The runs below seek the share of Zn replaced by Pd at which ZnCu (R-3m) has a Drude plasma energy of 9.67 eV, within 0.20 eV. All of them were carried out with PBEsol in VASP. Calculations in this data set can be run only at 0, 33.3, 66.7 and 100 %, and no intermediate settings are available.

At 33.3 %, the starting point, the calculation yields 7.86 eV.

The result is too low, but one run cannot show which way the setting should change, so the next calculation is done at 66.7 %. It gives 7.02 eV.

The last step went the wrong way, so the next run is made on the other side, at 0 %, and gives 9.73 eV.

That result lies close enough to the target of 9.67 eV, and no further runs were needed.